This entry finds the share of Si replaced by Sb at which the distance to the site's neighbours of PdPtSi2 (Pmn2_1) reaches 2.7416 Å, within 0.0070 Å. Calculations with r2SCAN in VASP 6.6.1 supply each value. Runs are possible at 0, 6.25, 12.5 and 25 % only.

At 0 %, the first calculation gives 2.5990 Å. The opening run takes the outermost setting and falls short of the target. No setting lies further out, so the next candidate is 12.5 %. It gives 2.7595 Å. The target lies between the results at 0 % and 12.5 %, so the next run uses 6.25 %, which lies between them. It gives 2.7427 Å. The value falls within the tolerance of the target, which ends the search. Interpolation between the runs places exactly 2.7416 Å at about 6.20 %.